The biaxial strain in the (001) plane at which MgCu2 (cubic Laves) reaches a target volume per atom

This section searches for the biaxial strain in the (001) plane that brings the volume per atom of MgCu2 (cubic Laves) to 13.76 Å³, within 0.03 Å³. All runs use PBE+D3(BJ) in VASP. We can only run the calculations at -2, -1, 0, +1 and +2 %.

At +2 %, our first run yields 14.05 Å³. The current value is too high, and stretching a crystal usually gives it more volume. The next setting is therefore +1 %. It returns 13.92 Å³. We fit a straight line to the last two runs and find the target at roughly -0.2 %. Running at 0 %, the nearest available setting, gives 13.78 Å³. Since the value is within the tolerance, the search ends.